**Finding the thickness of a film with (110) faces that gives PbS (rock salt) a chosen surface energy**

At what thickness of a film with (110) faces does the surface energy of PbS (rock salt) reach 0.649 J/m², within 0.009 J/m²? Calculations with PBEsol in the unnamed code answer this. Runs are possible only at 6.3, 10.4, 14.6 and 18.8 Å.

We start at 18.8 Å and get 0.480 J/m². The result is too low, and the first run sat at the edge of the range. So only one direction is left. Running 10.4 Å gives 0.547 J/m². The direction was right, the step too small. Next is 6.3 Å, which gives 0.655 J/m². That is within the tolerance, so no further run is needed. Total: three runs.